The question here is what biaxial strain in the (100) plane brings the volume per atom of Nb2AuBiO6 (Pmm2) to 12.819 Å³, to within 0.050 Å³. Calculations with PBEsol in VASP answer it. The runs are limited to the following settings: -4.5, -3, -1.5 and 0 %.

The first calculation, at 0 %, gives 12.980 Å³. Stretching a crystal usually gives it more volume. Given that the value is too high, −3 % is the sensible next setting, and it gives 12.483 Å³. Drawing a straight line through the last two results puts the target near −1.0 %. I ran the nearest setting, −1.5 %, and got 12.728 Å³. Neither −1.5 % nor 0 % gets within the tolerance, although the target of 12.819 Å³ lies between their results and the two settings are neighbours. Closest result: 12.728 Å³, from −1.5 %. By linear interpolation the target corresponds to about −1.0 %.